# Tuning the lattice parameter b of Si7Sn5 (Cm) through the share of Si replaced by As

This search aims to find the share of Si replaced by As at which Si7Sn5 (Cm) attains a lattice parameter b of 4.129 Å, to within 0.002 Å, using SevenNet-l3i5 calculations in SevenNet 0.13.0. Only the settings 0, 4.76, 7.14 and 14.29 % were available for the calculations, and any answer must be drawn from them.

Starting at 4.76 %, the calculation returns 4.120 Å. The value is too low. Because one run cannot indicate the direction, a second one at 0 % is needed, and it gives 4.128 Å. That is close enough to the target of 4.129 Å, and the search is complete after two runs.